We sought, among 10 point defects in crystals that contain arsenic, one with a change in volume per atom of 2.215 %, within 0.100 %. The change in volume per atom was calculated for one candidate at a time, using r2SCAN in VASP 6.6.1. Earlier calculations provide the distance to the site's neighbours for every candidate, as given below.

```
candidate    crystal structure                      defect  mean distance to neighbours (Å)
SrCu2As2                I4/mmm  Zn-doped, cell of 25 atoms                             2.51
AlAs               zinc blende  Si-doped, cell of 54 atoms                             2.43
AlIn2SbAs2                P3m1  Ge-doped, cell of 24 atoms                             2.67
Al3In2As3P2                R3m  Te-doped, cell of 30 atoms                             2.74
In2AsP                     R3m  Si-doped, cell of 28 atoms                             2.37
B3As2P                    Imm2  Ge-doped, cell of 30 atoms                             2.08
PtAs                 NiAs type                    12.5% Ge                             2.58
Nb2AsC                P6_3/mmc                     12.5% N                             2.23
AlGaAsP                   Pmm2                    12.5% Zn                             2.40
Al4BAs5                    R3m  Mg-doped, cell of 30 atoms                             2.53
```

In earlier results for point defects in crystals that contain arsenic, those with a larger distance to the site's neighbours were mostly found to have a larger change in volume per atom, and the candidates were selected accordingly.

1. Starting with PtAs with 12.5% Ge, we obtain a change in volume per atom of -0.416 %.
2. Next, Te-doped Al3In2As3P2 was chosen for its larger distance to the site's neighbours of 2.74 Å, since the previous value was too low. It yields 2.619 %.
3. Assuming a linear relation between the last two points, the target corresponds to a distance to the site's neighbours of roughly 2.72 Å. Among the candidates left, Ge-doped AlIn2SbAs2 is closest at 2.67 Å, and it yields 0.838 %.

With the results in hand and the search rule applied, the wanted crystal is expected to have a distance to the site's neighbours between 2.67 Å and 2.74 Å. Among the candidates not yet tried, none lies in that range, and the search therefore ends here. The closest value was found for Te-doped Al3In2As3P2, namely 2.619 %.